The task was to find the pressure that brought the density of W4Si3Ge5 (Imm2) to 11.40 g/cm³, within 0.04 g/cm³. Calculations were done with HSE06 in the unnamed plane-wave code. The available runs covered 0, 5, 10 and 15 GPa and no other settings.

The search began at 10 GPa, with a result of 11.91 g/cm³. Because pressure raises the density, and the value so far was too high, we moved to 0 GPa. It gave 11.41 g/cm³. This was within the tolerance, and the search ended after two runs.